I want to find the thickness of a hydrogen-capped film with (110) faces at which the minimum direct gap of SiC (zinc blende) reaches 2.4 eV, within 0.1 eV, using PBEsol calculations in SIESTA. The settings open to me are 4.6, 6.2, 7.7 and 9.2 Å, and nothing else.

The first run, at 7.7 Å, gives 2.1 eV.
That is too low, and one run does not tell me which way to go, so I made a second run at 9.2 Å. It gives 1.9 eV.
Wrong direction. Next is 6.2 Å, on the other side, which gives 2.4 eV.
This is within tolerance, so the search ends after three runs.